Which of 17 crystals of three elements has a transverse speed of sound of 3.27 km/s, within 0.10 km/s? The transverse speed of sound is calculated with SevenNet-l3i5 in SevenNet, one candidate at a time. The mean atomic mass is already known for each candidate:

| candidate | mean atomic mass (u) |
|---|---|
| VW4N5 (I4/m) | 85.63 |
| MnCoNi6 (Pmm2) | 58.25 |
| MgHgS2 (P-4m2) | 72.25 |
| Co3Cu3Sn2 (Amm2) | 75.61 |
| Cs2AuF4 (I4/mmm) | 76.97 |
| Sc5Al2Sb7 (C2/m) | 80.79 |
| Ga4CO4 (Cmc2_1) | 39.43 |
| VWC (P3m1) | 82.26 |
| TiMnGa2 (Cmmm) | 60.56 |
| ScAlO3 (Cm) | 23.99 |
| Sc2Ti2O7 (Fd-3m) | 27.06 |
| Mg4Ta2O9 (P321) | 40.21 |
| Gd2SeS (R-3m) | 106.38 |
| NbFeSb (half-Heusler) | 90.17 |
| HfRu2W (Pmmm) | 141.12 |
| CoNiPt (P3m1) | 104.24 |
| Sc3InO6 (Cm) | 34.57 |

Among crystals of three elements, a higher mean atomic mass has mostly gone with a lower transverse speed of sound in earlier results. The choice of the next candidate relies on this, within crystals of three elements only. A first calculation for Co3Cu3Sn2 yields 1.83 km/s. The next candidate, Sc2Ti2O7, has a lower mean atomic mass of 27.06 u and gives 4.64 km/s. A straight line through the last two results puts the target at a mean atomic mass of about 50.73 u. MnCoNi6 comes nearest among those left (58.25 u) and gives 2.97 km/s. Below target, so a lower mean atomic mass is needed. Ga4CO4, at 39.43 u, gives 3.09 km/s. Too low: the search moves to a lower mean atomic mass, choosing Sc3InO6 (34.57 u). The result is 3.22 km/s. This crystal is the one that was looked for. No further candidates are checked.